Among 10 crystals of three elements, we looked for one with a bulk modulus of 181 GPa, within 7 GPa. The bulk modulus was calculated with PBE in the unnamed plane-wave code, candidate by candidate. The table shows the shortest interatomic distance of the candidates, as found in earlier calculations.

```
candidate         structure  shortest distance (Å)
SrVO3      cubic perovskite                  1.929
BaZrO3     cubic perovskite                  2.114
CsSnI3     cubic perovskite                  3.135
BaSnO3     cubic perovskite                  2.088
CuInS2         chalcopyrite                  2.328
MgAl2O4              spinel                  1.938
HfSiO4             I4_1/amd                  1.638
In3SbTe2               Immm                  3.050
CoPtO2                 R-3m                  1.913
LaAlO3     cubic perovskite                  1.906
```

Earlier results for crystals of three elements showed a pattern. Those with a larger shortest interatomic distance mostly had a lower bulk modulus. This guided the choice.

LaAlO3 was calculated first. The bulk modulus was 192 GPa.

The result was above the target. We chose MgAl2O4, whose shortest interatomic distance was larger at 1.938 Å. It gave 181 GPa.

This crystal met the target of 181 GPa. The search ended.